The question for this entry: at which share of B replaced by Al does the lattice parameter c of B2AsP (P-4m2) reach 5.2992 Å, within 0.0500 Å? We answer it with HSE06 calculations in the unnamed code. Calculations can be done at 0, 25, 75 and 100 %, and at no other setting.

Starting point: 0 %, which gives 4.6503 Å. Because the first run already used an extreme setting and its value was too low, the search can only move in one direction. We tried 25 % next, which gives 4.8747 Å. The linear estimate from the two latest results is about 72 %. At 75 %, the nearest available setting, the result is 5.3186 Å. That meets the target of 5.2992 Å within the tolerance, so no further runs are needed.

For reference, here are all the runs from this entry, in the order they were done.

```
share replaced (%)	c (Å)
0	4.6503
25	4.8747
75	5.3186
```